**Screening crystals of space group Aem2 for a target formation energy**

The question is which of 12 crystals of space group Aem2 reaches a formation energy of −0.5838 eV/atom, within 0.1000 eV/atom. Candidates are calculated one after another using r2SCAN in VASP.

Earlier calculations give the mean nearest-neighbour distance of every candidate:

```
candidate	mean nearest-neighbour distance (Å)
Mg2AlAgS4	2.330
La2TeSO2	2.422
Cu2HgGeTe4	2.589
LaMgScO4	2.023
CdAg2SnTe2Se2	2.659
ZnCu2SiTe4	2.545
CuAg2AsS4	2.287
Cu2HgSiTe4	2.595
LaLuMgO4	2.075
MgGa2SiAs4	2.407
Ga2HgS4	2.303
ZnCuAgSnTe4	2.621
```

Earlier results for crystals of space group Aem2 show that those with a larger mean nearest-neighbour distance mostly have a higher formation energy. This guides the choice.

First candidate: CdAg2SnTe2Se2, with a formation energy of −0.2645 eV/atom. The value lies above the target. A smaller mean nearest-neighbour distance is called for, and ZnCuAgSnTe4, at 2.621 Å, gives −0.2459 eV/atom. Contrary to the rule of thumb, ZnCuAgSnTe4 moved away from the target, so the mean nearest-neighbour distance is not all that matters. The search continues. Since the value is too high, Cu2HgGeTe4 is tried next for its smaller mean nearest-neighbour distance of 2.589 Å. It gives −0.0959 eV/atom. Against the rule of thumb, Cu2HgGeTe4 moved the result away from the target. So the mean nearest-neighbour distance is not the only factor. Searching on. Since the value is too high, ZnCu2SiTe4 is tried next for its smaller mean nearest-neighbour distance of 2.545 Å. It gives −0.1724 eV/atom. Linear estimate from the last two results: a mean nearest-neighbour distance of about 2.308 Å. Next is Ga2HgS4 (2.303 Å), the closest left, with −0.6517 eV/atom. This is the crystal sought, and the search ends.